**Determination of the biaxial strain in the (0001) plane at which Cd4TeSe2S (P3m1) attains a target density**

The biaxial strain in the (0001) plane at which the density of Cd4TeSe2S (P3m1) reaches 5.228 g/cm³, within 0.009 g/cm³, was sought by calculations at the PET-OMat-S level with UPET 0.3.1. Calculations can be performed only at the following settings: -1.5, -0.75, 0, +0.75 and +1.5 %.

The first run, at +1.5 %, gave 5.136 g/cm³.
So far the result is too low. It is known that stretching a crystal usually lowers its density. Accordingly, 0 % is chosen as the next setting, and 5.229 g/cm³ is obtained.
This lies within the tolerance, and the search is ended.
By interpolation between the runs, exactly 5.228 g/cm³ would be reached at about +0.016 %.